Screening crystals of space group I-42m by Young's modulus

Among 12 crystals of space group I-42m, I looked for one with a Young's modulus of 53 GPa, within 9 GPa, calculating the Young's modulus with PBE in the unnamed code for one candidate at a time.

The following table gives the mean nearest-neighbour distance of the candidates, taken from earlier calculations.

```
candidate   mean nearest-neighbour distance (Å)
NiPb3P4                                    2.39
Be3HgO4                                    1.77
Na3BiO4                                    2.15
Zr2GeSnO8                                  1.96
GaCd2CuS4                                  2.39
Be3CdO4                                    1.75
CdAg2GeSe4                                 2.52
CaBe3O4                                    1.75
Be3CoO4                                    1.71
ZnBe3O4                                    1.71
MgBe3O4                                    1.71
Li2CdGeSe4                                 2.47
```

To choose the next candidate, I relied on earlier results for crystals of space group I-42m: those with a larger mean nearest-neighbour distance mostly show a lower Young's modulus. For Zr2GeSnO8, the first candidate, the result was 164 GPa. That is too high, so I took a crystal with a larger mean nearest-neighbour distance next: NiPb3P4, with a mean nearest-neighbour distance of 2.39 Å. It gave 54 GPa. This crystal is therefore the one sought, found after two runs.